**Search for the pressure that yields a target lattice parameter a in GeSiC2 (P3m1)**

For GeSiC2 (P3m1), the pressure yielding a lattice parameter a of 3.1408 Å to within 0.0020 Å is sought. r2SCAN calculations with VASP 6.6.1 are used for this purpose. Calculations were restricted to 0, 2, 4 and 8 GPa.

A value of 3.1519 Å results from the initial calculation at 0 GPa. 2 GPa was tried next, because the value so far was too high and pressure usually shortens the lattice parameters. It gave 3.1420 Å. The result falls within the tolerance, and the search was terminated at this point.